# Which of the crystals that contain boron reaches a target minimum direct gap

Among 9 crystals that contain boron, we look for a crystal whose minimum direct gap equals 2.6 eV within 0.2 eV. Each candidate is calculated in turn with PBE0 in PySCF. We use crystal structures that were previously relaxed with PBE. The table below lists the mean atomic mass of each candidate, which is known beforehand.

| candidate | structure | mean atomic mass (u) |
|---|---|---|
| InBN2 | P3m1 | 38.4 |
| GaB3P4 | P-43m | 28.3 |
| InB3P4 | P-43m | 33.9 |
| B4PN3 | P-43m | 14.5 |
| BN | zinc blende | 12.4 |
| AlBSb2 | P-4m2 | 70.3 |
| InB3N4 | P-43m | 25.4 |
| InBN2 | P-4m2 | 38.4 |
| BP | zinc blende | 20.9 |

In earlier results for crystals that contain boron, the minimum direct gap is mostly smaller where the mean atomic mass is higher. This guides which candidate we examine next. A first calculation for BN gives 11.2 eV. To bring the value down, we select InBN2 (P3m1), whose mean atomic mass of 38.4 u is higher, and obtain 2.6 eV. This crystal therefore matches the target of 2.6 eV, and the search stops after two runs.